Using HSE06 in VASP 6.6.1, I searched for the biaxial strain in the (001) plane at which the band gap of SrSiO3 (cubic perovskite) equals 4.888 eV, within a tolerance of 0.010 eV. Runs are possible only at the following settings: -1.5, -1, -0.5 and 0 %.

The calculation at 0 %, the first of the series, gave 4.758 eV. -0.5 % was tried next, because the first run, made at the end of the range of settings, gave a value that was too low and left candidates on one side only. It gave 4.822 eV. The last two runs, joined by a straight line, suggest about -1.02 %. At -1 %, the nearest setting available, the result was 4.887 eV. As this is within the tolerance, no further runs were needed. The search took three runs in total.